The target is a Fermi velocity of 3.58 ×10⁵ m/s for TiS (NiAs type), with a tolerance of 0.02 ×10⁵ m/s. We vary the strain along [1-100] under uniaxial stress and compute each setting with HSE06 in the unnamed plane-wave code. The setup permits runs at -3.6, -2.4, -1.2 and 0 %. No intermediate or further settings enter the calculation.

We start at -3.6 % and obtain 3.68 ×10⁵ m/s. The first run uses the outermost setting and returns a value that is too high, so every remaining candidate lies on one side of it. The next run uses -2.4 % and gives 3.59 ×10⁵ m/s. With this result inside the tolerance around the target of 3.58 ×10⁵ m/s, the search concludes after two runs.